**Locating the share of Sc replaced by Ga at which ScN (rock salt) reached the desired lattice parameter a**

For ScN (rock salt), the aim was to find the share of Sc replaced by Ga at which the lattice parameter a came to 4.47 Å, to within 0.01 Å. This was done by calculations with PBEsol, using VASP. Only the settings 0, 25, 50, 75 and 100 % were open to calculation.

The search began at 100 %, where the value came out at 4.22 Å. A value that was too low came from the first run, which had used the outermost setting. This left settings on a single side, and the run with 75 % that came next gave 4.31 Å. A linear estimate from the last two runs placed the target near 31 %. The run was made at the nearest available setting, 25 %, and gave 4.43 Å. A straight line through the two most recent runs met the target at roughly 8 %. Since 0 % was the nearest available setting, it was taken next. It gave 4.47 Å. It fell within the tolerance, so the search stopped at this point.